# Data for HfAl2 (P6_3/mmc): volume per atom against biaxial strain in the (0001) plane

Sought: the biaxial strain in the (0001) plane that gives HfAl2 (P6_3/mmc) a volume per atom of 18.07 Å³, within 0.03 Å³. All runs were made with MACE-MPA-0 in MACE 0.3.16. No settings other than 0, +1, +2 and +3 % were considered in the calculations.

At +2 %, the first run yields 17.83 Å³. The next run used +3 %, which gave 18.07 Å³. This setting was chosen on the side indicated by physics, since stretching a crystal usually gives it more volume and the preceding value was too low. This value lies within the tolerance, so the search was concluded after two runs.